Matching a wanted lattice thermal conductivity at 300 K within crystals with the zinc-blende structure: a computational search

This search covers 11 crystals with the zinc-blende structure and targets a lattice thermal conductivity at 300 K of 156 W/(m K) within 10 W/(m K). The lattice thermal conductivity at 300 K is calculated for each candidate in turn, with PBEsol in VASP. From earlier calculations, the candidates have the following values of Debye temperature.

```
candidate,elastic Debye temperature (K)
SnC,470
TiC,425
BSb,469
MgS,352
MgTe,183
BeTe,331
BeO,1234
HgS,164
BeSe,452
BeS,714
HgTe,137
```

For crystals with the zinc-blende structure, earlier results suggest that the lattice thermal conductivity at 300 K is mostly higher where the Debye temperature is higher, and the search follows this trend.

Our first calculation, for HgTe, yields 2 W/(m K). The result is below the target. Next is SnC, with a higher Debye temperature of 470 K, giving 157 W/(m K). SnC yields 157 W/(m K), close enough to 156 W/(m K). In all, two runs were needed.